Picking one of the crystals that contain potassium by its linear thermal expansion coefficient at 300 K

Out of 9 crystals that contain potassium, we wanted the one whose linear thermal expansion coefficient at 300 K is 26 ×10⁻⁶/K, give or take 1 ×10⁻⁶/K. Each candidate was calculated in turn with PBEsol, using VASP.

Here is the shear modulus of each candidate, taken from earlier calculations:

| candidate | structure | shear modulus (GPa) |
|---|---|---|
| KSnSb | P6_3mc | 13.41 |
| KLaS2 | R-3m | 23.93 |
| KNa3Cl4 | Pm-3m | 13.17 |
| K4ICl3 | Pm-3m | 8.43 |
| K8TeSe3 | Pm-3m | 8.19 |
| KHgAs | P6_3/mmc | 16.88 |
| KAuTe | P6_3/mmc | 16.81 |
| KBrF4 | I4/mcm | 8.80 |
| K4Mg4SbP3 | I4mm | 18.70 |

For crystals that contain potassium, earlier results suggest a trend: the shear modulus and the linear thermal expansion coefficient at 300 K tend to move in opposite directions, so those with a higher shear modulus mostly have a smaller linear thermal expansion coefficient at 300 K. This guides which one to pick.

Starting with KBrF4, the calculated linear thermal expansion coefficient at 300 K is 42 ×10⁻⁶/K. Too high, so the next choice is a crystal whose shear modulus is higher. That is KAuTe, at 16.81 GPa, and it comes out at 27 ×10⁻⁶/K. This is close enough to the target of 26 ×10⁻⁶/K, so the search ends here, after two runs.